**Matching the lattice parameter b of TiTaAl3Co3 (Pmm2) to a target through the pressure**

At which pressure does the lattice parameter b of TiTaAl3Co3 (Pmm2) reach 3.779 Å, within 0.002 Å? Calculations with PBEsol in VASP answer this. Runs are available only at 0, 1.5, 3, 4.5 and 6 GPa.

Starting at 4.5 GPa, we obtain 3.770 Å. 3 GPa is run next, because the value is too low and pressure usually shortens the lattice parameters. It gives 3.779 Å. That matches 3.779 Å within tolerance, so the search stops here, after two runs.